To determine the pressure at which BaSrSeO (P4/mmm) attains a mean nearest-neighbour distance of 2.95 Å, within 0.01 Å, a series of PBE calculations was carried out in Quantum ESPRESSO 7.5. Calculations are available only at 0, 2, 4 and 6 GPa, so the search is confined to these settings.

Starting at 2 GPa, the calculation gives 2.92 Å. It is known that pressure usually brings the atoms closer together. As the result so far was too low, the search continued with 0 GPa, yielding 2.95 Å. That result falls within the tolerance, which brought the search to an end.